Using the unnamed code with HSE06, runs at several settings were made to find the pressure at which the minimum direct gap of GaCuSe2 (I-42d) is 1.144 eV, within 0.010 eV. All calculations were done on structures that had previously been relaxed with PBE. Only the settings 0, 1, 2, 3 and 4 GPa were available for the runs.

I started with a run at 4 GPa, which gives 1.399 eV. Run one used an end setting and came out too high. That leaves settings on one side only. Next is 3 GPa, which gives 1.340 eV. From a linear estimate based on the last two runs, the target should be reached at about -0.3 GPa. Running at the nearest available setting, 0 GPa, gives 1.145 eV. That is within the tolerance, so this run concluded the search.

For reference, every run from this search is collected in the following table, in the order they were made.

```
pressure (GPa)  minimum direct gap (eV)
4                                 1.399
3                                 1.340
0                                 1.145
```